The aim is to find, among 12 crystals that contain palladium, one with a density of states near the Fermi level of 0.64 states/eV per atom within 0.03 states/eV per atom. Candidates are calculated one by one using PBEsol in VASP 6.6.1. Each candidate's volume per atom has already been calculated. The values are summarised in the table below.

| candidate | structure | volume per atom (Å³) |
|---|---|---|
| PdPt2RuSi4 | Pm | 14.45 |
| Co3PdSi4 | R3 | 11.37 |
| Cu2Ag3PdSn2 | R3m | 16.46 |
| In3Au2Pd | P3m1 | 20.96 |
| FePd3 | Cmmm | 13.99 |
| CoPd | Pmma | 12.67 |
| MnAlPd2 | Heusler | 14.13 |
| Mn4AlPd2Bi | Cm | 15.13 |
| TaPdGe | P4/nmm | 16.52 |
| CoNiPdPt | P2/m | 12.89 |
| CuPd2Sn | P-6m2 | 17.61 |
| Na2PdGeO4 | P-3m1 | 13.80 |

For crystals that contain palladium, earlier calculations indicate that a lower density of states near the Fermi level mostly accompanies a larger volume per atom. The candidates are ranked accordingly. The search starts with Mn4AlPd2Bi. Its density of states near the Fermi level comes out at 0.89 states/eV per atom. As the value exceeds the target, a crystal with a larger volume per atom is chosen next. This is TaPdGe, at 16.52 Å³, and the result is 0.64 states/eV per atom. With this result inside the tolerance, the crystal sought has been found.